This brief looks among 10 crystals that contain tin for one with a minimum direct gap of 0.59 eV, with a tolerance of 0.10 eV. Runs use PBE in Quantum ESPRESSO, one candidate at a time.

Known volumes per atom from earlier calculations, one per candidate:

```
candidate              volume per atom (Å³)
RbSnIBr2 (P4/mmm)                     43.27
ZnHgSnTe3 (P3m1)                      37.08
ScAuSn (half-Heusler)                 22.98
SrSnB2O6 (R-3)                        12.24
SnPb2Te4 (Ama2)                       37.34
Si3Sn (R3)                            23.79
TiSnO4 (I4_1md)                       11.65
ZrSnPb2O6 (R3m)                       14.65
Hf2SnN4 (Imma)                        13.59
Mg2GeSnN4 (Pc)                        13.20
```

Guide for the choice: in earlier results for crystals that contain tin, crystals with a larger volume per atom have mostly had a smaller minimum direct gap.

The first candidate is RbSnIBr2, and its minimum direct gap comes out as 0.36 eV.

Below the target, so the next candidate should have a smaller volume per atom. SnPb2Te4, at 37.34 Å³, gives 0.63 eV.

That puts it within the tolerance of the target, so this is the crystal sought, found after two runs.